The work function of NbSe2 (single layer) as we varied the biaxial strain in its plane

We wanted to find the biaxial strain in its plane at which NbSe2 (single layer) had a work function of 5.748 eV, give or take 0.004 eV. For that we ran SCAN in GPAW. Only the settings 0, +1.2, +2.4 and +3.6 % are admissible for the calculations.

At 0 %, the starting point, the calculation gave 5.659 eV. That first run, at the outermost setting, gave a value that was too low. Nothing lay past it, so we went the other way to +1.2 %, and the result was 5.691 eV. Going by a straight line through the two latest results, the target sat at roughly +3.3 %. The closest setting on offer was +3.6 %, which came out at 5.746 eV. That fell inside the tolerance, and we were done after three runs.